## Which biaxial strain in the (0001) plane gives SiGe9 (R3m) the volume per atom we want?

At which biaxial strain in the (0001) plane does the volume per atom of SiGe9 (R3m) reach 22.196 Å³, within 0.090 Å³? We answer this with Tersoff calculations in LAMMPS. The available runs cover -3.6, -2.4, -1.2 and 0 %, and no other settings.

At 0 %, the first calculation gives 22.347 Å³.
At this point the result is too high, and stretching a crystal usually gives it more volume. The search therefore continues with -1.2 %, which yields 21.920 Å³.
The target of 22.196 Å³ sits between the results for -1.2 % and 0 %, but no setting lies between these two, and neither result is within the tolerance. The closest is 0 %, with 22.347 Å³. A straight line through both results hits the target at about -0.4 %.